To find which of 10 crystals that contain sulfur has an electronic permittivity of 3.795 within 0.200, calculations with PBEsol in VASP 6.6.1 were carried out candidate by candidate. Earlier calculations have provided the band gap for each candidate. These values are given below.

| candidate | band gap (eV) |
|---|---|
| NaCuH2S2 (C2) | 2.43 |
| HfSO (P2_13) | 2.73 |
| Cs2HgS (Heusler) | 1.69 |
| Be3HgSe2S2 (P3m1) | 1.36 |
| Zn3Si2GeC3S3 (P31m) | 1.33 |
| Zn3CdS4 (Pm) | 1.68 |
| CuAg2SeC3S2N3 (Cm) | 1.92 |
| Zn3SnSe2S2 (Cmm2) | 0.29 |
| Zn2AlAgS4 (I-42m) | 1.82 |
| CaZn2SeS2 (P3m1) | 1.57 |

The selection was guided by earlier results for crystals that contain sulfur, in which a larger band gap is mostly accompanied by a lower electronic permittivity.

First, CuAg2SeC3S2N3 was calculated, yielding an electronic permittivity of 4.194. Too high a result led to the choice of a crystal with a larger band gap, namely NaCuH2S2 (2.43 eV), which yielded 3.686. Since the result corresponds to the target of 3.795, this crystal was taken as the one sought.